Question for this entry: which of the 12 crystals that contain iron reaches a maximum atomic spin moment of 2.636 μB (within 0.070 μB)? Each candidate gets its own PBEsol calculation in GPAW. Before these runs, the structures were relaxed with LDA.

Here is the density of states near the Fermi level of each candidate, as known from earlier work:

| candidate | structure | DOS within 0.2 eV of the Fermi level (states/eV per atom) |
|---|---|---|
| FeO | rock salt | 0.7 |
| MnFe2Si | Heusler | 1.0 |
| LiFeS2 | P-3m1 | 0.9 |
| AlFeBi2O6 | I4/m | 0.5 |
| Fe3Rh | R-3m | 0.9 |
| Fe2Pd4SiGe | P4/mmm | 1.0 |
| FeHSe2 | Pnnm | 0.5 |
| MnFe3 | P4/mmm | 1.0 |
| Fe4Co3Pd | Im-3m | 1.0 |
| FeHO2 | Cmcm | 0.6 |
| La2AlFeO6 | P4/mmm | 0.3 |
| BiFeO3 | R3c | 0.6 |

Among crystals that contain iron, a higher density of states near the Fermi level has mostly gone with a larger maximum atomic spin moment in earlier results, so I let that guide the choice.

1. First run: Fe3Rh, with a maximum atomic spin moment of 2.518 μB.
2. The result is below the target, so I picked Fe2Pd4SiGe, with a higher density of states near the Fermi level of 1.0 states/eV per atom. Result: 2.637 μB.

Good enough: this crystal meets the target, and it took two runs.